Our task is to find the pressure that brings the mean nearest-neighbour distance of AlGaCO (R3m) to 1.88 Å, within 0.01 Å. Each trial is a calculation with MACE-MPA-0, run in MACE 0.3.16. The choice is restricted. Runs are possible at 0, 5, 10 and 20 GPa, and not at values in between.

A first calculation at 0 GPa gives 1.93 Å. Here the result is too high. Since pressure usually brings the atoms closer together, we can tell where to look rather than guess. The next run uses 10 GPa, and it yields 1.90 Å.

A linear estimate from the last two runs puts the target at about 16.7 GPa. The closest setting we can use is 20 GPa, and it gives 1.88 Å. That is close enough to 1.88 Å, and we can stop here.